Ta3AlC2 (P6_3/mmc): finding the biaxial strain in the (10-10) plane that gives a chosen volume per atom

Which biaxial strain in the (10-10) plane brings the volume per atom of Ta3AlC2 (P6_3/mmc) to 12.802 Å³, within 0.030 Å³? Calculations with PBEsol, carried out in VASP 6.6.1, settle this. Runs are possible at -1.5, -0.75, 0, +0.75 and +1.5 % and at no other setting.

Starting at 0 %, we obtain 13.069 Å³. The value so far is too high. It is known that stretching a crystal usually gives it more volume. The next setting is therefore -0.75 %, on the side this points to. It gives 12.929 Å³. By a linear estimate, the target lies at about -1.43 %. The closest setting we can use is -1.5 %, which gives 12.794 Å³. With this result the target is met within the tolerance. In total the search took three runs.